At which share of O replaced by Se does the maximum gap near the Fermi level of SiO2 (Ibam) come to 3.986 eV, within 0.090 eV? Calculations with PBEsol in GPAW 26.7.0 answer this. Before these calculations, all structures had been relaxed with HSE06. The set of permitted settings is 0, 2.08, 4.17 and 8.33 %. Runs outside this set are not possible.

At 4.17 %, the first result is 4.260 eV. This is above the target. One run does not show which direction to go, so a second run is made at 8.33 %. It gives 4.023 eV. The target of 3.986 eV is met within tolerance, and the search stops here.